At which strain along [100] under uniaxial stress does the uniaxial stress of W3MoSe8 (Pmm2) reach −2.458 GPa, within 0.300 GPa? This was determined by rev-vdW-DF2 calculations in VASP. Calculations are available only at -1.6, -0.8, +0.8 and +1.6 %.

At −0.8 %, the initial calculation yields −1.508 GPa. The result up to this point is too high. Given that more stretching needs more tensile stress, the setting −1.6 % is taken next, and it gives −3.089 GPa. Between the adjacent settings −1.6 % and −0.8 %, the results bracket the target of −2.458 GPa, yet both lie outside the tolerance. The best available choice is therefore −1.6 %, which gives −3.089 GPa. By linear interpolation, the target corresponds to about −1.28 %.